Tuning the density of Mo2C (Pbcn) by pressure

At what pressure does Mo2C (Pbcn) attain a density of 9.61 g/cm³, to within 0.01 g/cm³? Calculations with LDA in GPAW are used to answer this. Within this study, a crystal can be evaluated at 0, 2.5, 5 and 7.5 GPa only.

A first calculation is made at 0 GPa and returns 9.46 g/cm³. The result up to this point is too low. Given that pressure raises the density, the setting 5 GPa is examined next. It gives 9.60 g/cm³. This value satisfies the tolerance, and the search therefore ends.